For Ti3NbC4 (P-43m), we search for the strain along [110] under uniaxial stress that brings the transverse strain to 0.8 %, within 0.1 %. Each run uses LDA in the unnamed plane-wave code. Only the settings -2, -1, +1 and +2 % are available for a run, and the search stays within them.

A first run at +1 % returns -0.4 %. So far the value is too low. We know that a crystal that is stretched in one direction usually shrinks across it. This points to -1 % as the next setting, and it yields 0.4 %. A linear estimate gives about -2.0 %. Since -2 % is the nearest available setting, we run it and get 0.7 %. This meets the target of 0.8 % within the tolerance, after three runs in total.